Target strain normal to the plane of Si11Sn (C222): scan over biaxial strain in the (001) plane

This search looked for the biaxial strain in the (001) plane at which Si11Sn (C222) had a strain normal to the plane of 0.409 %, within 0.070 %. All runs used GFN1-xTB in tblite 0.8.0. Only the settings -1.6, -0.8, +0.8 and +1.6 % were accessible to the calculations.

At +0.8 %, the first calculation gave −0.337 %. The value at that point was too low. Since a crystal that is stretched in a plane usually gets thinner across it, the next run used −1.6 %, which gave 0.807 %. A linear estimate from the last two runs put the target at about −0.77 %, so we ran at −0.8 %, the closest setting available. It gave 0.390 %. This was close enough to the target, and we stopped the search at that point.